This section describes a search among 10 crystals that contain zinc for an electronic permittivity of 9.9, within a tolerance of 0.1. Each candidate was calculated in turn with r2SCAN+D3(BJ)-ATM as implemented in the unnamed code. Earlier calculations give the band gap of every candidate. These values are collected in the table below.

```json
[
  {"candidate": "MgZn3Se4 (P3m1)", "band gap (eV)": 2.11},
  {"candidate": "ZnGeO3 (R-3)", "band gap (eV)": 3.24},
  {"candidate": "Zn2SiSnO6 (R3)", "band gap (eV)": 2.91},
  {"candidate": "Zn2SiGeP4 (I-4)", "band gap (eV)": 1.38},
  {"candidate": "ZnGa2O4 (spinel)", "band gap (eV)": 3.27},
  {"candidate": "ZnCdC2O6 (R-3)", "band gap (eV)": 4.00},
  {"candidate": "TiZnO3 (R-3)", "band gap (eV)": 3.48},
  {"candidate": "ZnSe (zinc blende)", "band gap (eV)": 1.92},
  {"candidate": "ZnSe (P4_2/mnm)", "band gap (eV)": 2.06},
  {"candidate": "Mg3ZnSiSnO8 (R3m)", "band gap (eV)": 3.05}
]
```

For crystals that contain zinc, earlier results indicate that the electronic permittivity is mostly lower where the band gap is larger. The choice of candidates follows this trend.

Starting with ZnGeO3, we obtain an electronic permittivity of 4.0. The result falls short of the target, which points to a crystal with a smaller band gap. For ZnSe (zinc blende), with 1.92 eV, the value is 6.4. The value lies below the target. A crystal with a smaller band gap is therefore next: Zn2SiGeP4, whose band gap is 1.38 eV. It gives 10.0. This crystal is the one we were looking for, and the search ends here.